Task: find the share of Sn replaced by Ge at which the mean nearest-neighbour distance of CdSnAs2 (I-42d) reaches 2.57 Å, within 0.01 Å. Calculations with PBEsol in GPAW answer this. Runs are possible only at 0, 25, 50, 75 and 100 %.

A first calculation at 75 % returns 2.50 Å. Too low so far. With a single point the direction is unknown, so 25 % is tried next, giving 2.57 Å. That is within the tolerance of the target, so the search ends.